### The pressure at which Ru (hcp) attains a chosen elastic constant C44

We ask at which pressure the elastic constant C44 of Ru (hcp) reaches 214.6 GPa, within 0.4 GPa, and answer this with PBEsol calculations in Quantum ESPRESSO 7.5. Runs are available at 0, 1.5, 3 and 4.5 GPa and at no other settings.

Beginning at 0 GPa, we find 206.1 GPa. Because the first run was already at a limit of the range and came out too low, the remaining choices all fall on one side. 1.5 GPa was next in line and produced 208.9 GPa. The linear estimate based on the last two runs is about 4.6 GPa. Running at 4.5 GPa, the nearest setting on offer, gives 214.5 GPa. This is close enough to 214.6 GPa to satisfy the tolerance, and the search stops at this point.